A value of the biaxial strain in the (11-20) plane is sought for which NaLiNb2O6 (R3) has an in-plane stress of -1.831 GPa, within 0.300 GPa. The in-plane stress is calculated with PET-OMat-S using UPET 0.3.1. The available settings are restricted to -2, -1, +1 and +2 %.

Starting at -2 %, the calculation yields -4.078 GPa. So far the value is too low. It is known that more stretching needs more tensile stress, and the search is therefore moved to +1 %, where 1.581 GPa results. A straight line through the last two runs reaches the target at about -0.8 %. The nearest available setting, -1 %, gives -1.934 GPa. Agreement with the target within the tolerance is reached, and the search is closed, three runs having been made.

The calculations referred to above are collected in the table that follows, listed in sequence.

| strain (%) | in-plane stress (GPa) |
|---|---|
| -2 | -4.078 |
| 1 | 1.581 |
| -1 | -1.934 |